Adjusting the share of Si replaced by Ge to set the density of Si (diamond)

We seek the share of Si replaced by Ge at which Si (diamond) has a density of 4.67 g/cm³, to within 0.10 g/cm³, and determine it with PBEsol calculations in GPAW 26.7.0. We are restricted to the settings 0, 25, 50, 75 and 100 %, since these are the only ones for which calculations can be run.

A first calculation at 0 % yields 2.32 g/cm³.

The first run used a setting at one end of the available range, and its value came out too low. Only the settings on one side of it therefore remain, and the next is 50 %, which gives 3.90 g/cm³.

A straight line through the last two runs reaches the target at about 74 %. The nearest setting available is 75 %, which gives 4.60 g/cm³.

That is within the tolerance, and the search stops here.